The question addressed is which biaxial strain in the (0001) plane gives Mg2SiGeO6 (R3) a minimum direct gap of 5.005 eV to within 0.030 eV. The answer comes from a series of PBEsol calculations in Quantum ESPRESSO 7.5. Runs are possible only at the following settings: -3.6, -2.4, -1.2 and 0 %.

A first calculation at 0 % yields 4.821 eV. With the starting setting at the edge of what is available and its result below the target, the search can only proceed in one direction. It moves to -1.2 %, where the calculation returns 5.023 eV. With this, the target of 5.005 eV is met within the tolerance, and no further runs are needed.